For 10 crystals of space group P-3m1 that contain palladium, the question is which one reaches a Debye temperature of 378.92 K within 8.00 K. One candidate after another is calculated with MACE-MPA-0, using MACE 0.3.16.

Values of the mean nearest-neighbour distance, taken from earlier calculations, are shown for every candidate in the table.

| candidate | mean nearest-neighbour distance (Å) |
|---|---|
| CoCuPd | 2.5990 |
| Fe3Co2Pd | 2.4627 |
| CuPdSn2 | 2.6953 |
| FeCoPd | 2.5743 |
| FeNi4Pd | 2.5290 |
| AlPd2Si2 | 2.4563 |
| NiAu2PdSn4 | 2.7023 |
| ThHf3Pd12 | 2.8207 |
| PdPtTe2 | 2.8288 |
| Ni5Pd | 2.4898 |

Among crystals of space group P-3m1 that contain palladium, a larger mean nearest-neighbour distance has mostly gone with a lower Debye temperature in earlier results. The choice of candidate follows this.

The search starts with Fe3Co2Pd, whose Debye temperature is found to be 401.81 K. Because the last result is too high, Ni5Pd is chosen next for its larger mean nearest-neighbour distance, 2.4898 Å. It yields 408.81 K. With Ni5Pd, the value moves away from the target despite the rule of thumb, so the mean nearest-neighbour distance cannot be all that counts. The search proceeds. Because the last result is too high, FeCoPd is chosen next for its larger mean nearest-neighbour distance, 2.5743 Å. It yields 374.28 K. With this value inside the tolerance, the search is complete after three runs.